### Searching crystals of space group P3m1 for a target minimum direct gap

We search 10 crystals of space group P3m1 for one with a minimum direct gap of 1.712 eV, within 0.050 eV. Each candidate is calculated in turn with r2SCAN in VASP. Before these calculations, all structures had been relaxed with PBEsol. Each candidate's mean atomic mass is available in advance, as listed below.

```
candidate	mean atomic mass (u)
BaBeSe2	76.1
La2AsN	91.7
GaAl3N4	25.8
Mg2Hg2SeS3	78.1
GaBP2	35.6
Lu2AsN	109.7
Sc2AsN	44.7
SrInAs	92.5
MgPb2SeS2	97.0
HfSi5C6	32.6
```

Among crystals of space group P3m1, a higher mean atomic mass has in earlier results mostly gone with a smaller minimum direct gap, and we use this to pick the next candidate.

Our first choice is Mg2Hg2SeS3, with a result of 0.513 eV.

This is too low, so we go to a crystal with a lower mean atomic mass: GaBP2, whose mean atomic mass is 35.6 u. It gives 1.309 eV.

The result is below the target. Next is GaAl3N4, with a lower mean atomic mass of 25.8 u, which gives 3.833 eV.

Linear estimation from the last two results points to a mean atomic mass of about 34.0 u. Next is HfSi5C6, closest at 32.6 u, giving 1.596 eV.

The search ends here without a match. Going by the results so far and the rule that guided the search, the crystal we want should have a mean atomic mass between 25.8 u and 32.6 u, but none of the candidates we have not yet tried falls in that range. The closest result was that of HfSi5C6, at 1.596 eV.